At which biaxial strain in the (001) plane does the volume per atom of ZrHfGe2O8 (I-4) come to 10.80 Å³, within 0.01 Å³? The question is addressed by calculations with PBE, carried out in GPAW. Calculations are available only at -0.8, 0, +0.8 and +1.6 %, so the question can be answered only for these settings.

Starting at 0 %, the calculation returns 10.70 Å³.

As the result is too low and stretching a crystal usually gives it more volume, the search moves to +1.6 %. That run gives 10.90 Å³.

A straight line through the last two runs reaches the target at about +0.80 %. The nearest available setting is +0.8 %, which gives 10.80 Å³.

With this value inside the tolerance, no further runs are needed.